# Finding a crystal with a chosen band gap among crystals that contain gallium

We look for a band gap of 0.648 eV, within 0.040 eV, among 12 crystals that contain gallium. The candidates are calculated one after the other with rVV10, run in Quantum ESPRESSO. Before we begin, it helps to see what is known. Earlier calculations give the following volumes per atom for the candidates.

```
candidate	volume per atom (Å³)
GaB2PN2 (Cm)	13.79
GaCuO2 (P6_3/mmc)	11.57
GaAsP2Se6 (R3)	26.13
AlGa4InN6 (Cmm2)	11.48
GaAsP2Te6 (R3)	31.14
Ga2Ge2Te5 (P-3m1)	28.43
Ga3GeSbSe7 (P3m1)	24.04
LiGaSi (half-Heusler)	17.41
GaAsP2S6 (R3)	23.21
GaRu (CsCl type)	14.10
Ga2PN (P-6m2)	20.74
GaSb (wurtzite)	30.15
```

For crystals that contain gallium, earlier results suggest a pattern. Where the volume per atom is larger, the band gap is mostly smaller. We let this guide the search.

1. We begin with Ga2PN. Its band gap comes out as 0.000 eV.
2. We are below the target, so the next crystal should have a smaller volume per atom. AlGa4InN6 fits, with 11.48 Å³, and gives 0.647 eV.

That value is near enough to the target, and we stop here with this crystal.